To find a crystal among 12 films that contain lithium whose ionisation energy equals 5.41 eV within 0.20 eV, we calculated the ionisation energy candidate by candidate using HSE06@PBE in GPAW. All calculations were performed on structures that had previously been relaxed with PBE. Earlier calculations provide the band gap for each candidate, and these values are collected in the following table.

| candidate | crystal structure | film | band gap (eV) |
|---|---|---|---|
| LiInTe2(110) | I-42d | 9.2 Å | 2.382 |
| SrLiSbS3(001) | P2_1/c | 12.1 Å | 2.547 |
| LiNbS3(11-20) | R3c | 6.3 Å | 2.198 |
| Li2Te(111) | antifluorite | 11.3 Å | 3.515 |
| NaLiCl2O8(010) | Amm2 | 10.2 Å | 7.393 |
| CsLiBr2(100) | P4/nmm | 13.1 Å | 5.289 |
| LiI(110) | rock salt | 4.3 Å | 4.791 |
| Li3PSe2S2(100) | P-42_1m | 15.4 Å | 2.842 |
| Na2LiF3(10-10) | P-3m1 | 11.0 Å | 7.186 |
| Li5I3Cl2(110) | – | 11 Å, Cl at the surface | 3.772 |
| Li4IN(11-20) | R-3m | 7.7 Å | 2.679 |
| BaLiBi(10-10) | P-62m | 21.8 Å | 0.974 |

Earlier results for films that contain lithium show that those with a larger band gap mostly also have a higher ionisation energy, and this trend guided the choice among the candidates. The first candidate, CsLiBr2(100), gives an ionisation energy of 6.80 eV. As the value lies above the target, the search continued with Li2Te(111), which has a smaller band gap of 3.515 eV and gives 5.04 eV. A straight line through the last two results puts the target at a band gap of about 3.888 eV. Of the candidates left, Li5I3Cl2(110) comes nearest, with 3.772 eV. It gives 5.37 eV. Its value matches the target of 5.41 eV within the tolerance, so this is the crystal that was sought.